### Matching a required transverse speed of sound within crystals of space group Cm that contain oxygen

We search 11 crystals of space group Cm that contain oxygen for one with a transverse speed of sound of 2.24 km/s to within 0.07 km/s, computing each candidate in turn with MACE-MPA-0 in MACE 0.3.16.

Each candidate's mean atomic mass, known in advance, is given in the table.

```
candidate	mean atomic mass (u)
Si4GeSn2PbO16	37
Sc3AlO6	26
LaTa2AlO8	55
HfIn2GeO7	54
Sc2GaInO6	37
MgZnAl3InO8	30
Lu2SiGeO7	51
NbGa2SbO8	40
Mg2ZnCdCu2O6	37
Sc2TiSnO7	33
YAs3O8	37
```

Among crystals of space group Cm that contain oxygen, previous calculations indicate that those with a higher mean atomic mass tend to have a lower transverse speed of sound. The search uses this trend.

We start with Lu2SiGeO7, which gives 3.09 km/s. Too high: the next candidate needs a higher mean atomic mass. LaTa2AlO8, at 55 u, yields 2.00 km/s. Drawing a straight line through the last two results suggests a mean atomic mass near 54 u. The nearest remaining candidate is HfIn2GeO7 (54 u), giving 2.56 km/s. Within the candidate set, the search yields no hit. The expected mean atomic mass of the wanted crystal, inferred from the results and the guiding rule, lies between 54 u and 55 u. No untried candidate falls in this range. The closest computed value is 2.00 km/s, for LaTa2AlO8.